Locating a target minimum direct gap among crystals that contain lithium

Which of 9 crystals that contain lithium has a minimum direct gap of 3.6 eV, within 0.1 eV? We answer this by calculating candidates one by one with LDA in Quantum ESPRESSO. The table below lists the volume per atom of each candidate, taken from earlier calculations.

```
candidate          volume per atom (Å³)
Li3Zn2SbO6 (C2/m)                   9.2
LiInTe2 (I-42d)                    30.9
LiTaO3 (R3c)                       10.2
LiCl (CsCl type)                   16.0
LiI (CsCl type)                    26.6
LiBr (CsCl type)                   19.9
Li2BrCl (R-3m)                     17.0
RbLiSe (P4/nmm)                    24.3
Li2HfMoO6 (R-3)                    10.2
```

Since earlier results for crystals that contain lithium show that a larger volume per atom mostly goes with a smaller minimum direct gap, this trend serves as a guide in the search. Starting with RbLiSe, we obtain 2.5 eV. Since the result is too low, we move to Li2BrCl, whose volume per atom of 17.0 Å³ is smaller. Its result is 5.1 eV. From a linear estimate based on the last two candidates, a volume per atom of about 21.2 Å³ should meet the target. The nearest remaining crystal is LiBr, with 19.9 Å³, and its result is 3.6 eV. The result agrees with 3.6 eV within the tolerance, so this is the crystal that was sought.